We want to find the pressure at which BaZrCuO4 (I4mm) has a lattice parameter c of 12.719 Å, within 0.020 Å. The runs are done with PBEsol, using Quantum ESPRESSO 7.5. The calculations are limited to a fixed set of settings, namely 0, 2, 4 and 8 GPa, and no values in between are available.

A first run at 0 GPa yields 12.889 Å. The value so far is too high. Since pressure usually shortens the lattice parameters, the next setting should lie on the side this indicates, and so we take 2 GPa, which gives 12.804 Å.

The straight line through the two most recent results crosses the target close to 4.0 GPa. So we run at 4 GPa, the nearest setting, and get 12.726 Å. That meets the tolerance, and we can stop after three runs.